**Target mean nearest-neighbour distance of Zn3CdSe2S2 (P3m1): determination of the biaxial strain in the (0001) plane**

The biaxial strain in the (0001) plane is sought at which Zn3CdSe2S2 (P3m1) has a mean nearest-neighbour distance of 2.3683 Å within 0.0020 Å. Each run is a WC calculation in GPAW 26.7.0. Calculations are available only at -3.6, -2.4, -1.2 and 0 %.

First run: 0 %, with 2.3987 Å.
The current value is too high. It is known that stretching a crystal usually moves its atoms apart, so the search moves to −2.4 % and obtains 2.3783 Å.
A linear estimate from the last two runs puts the target near −3.6 %. The closest setting available is −3.6 %, which gives 2.3683 Å.
This meets the target within the tolerance, and no further runs are needed.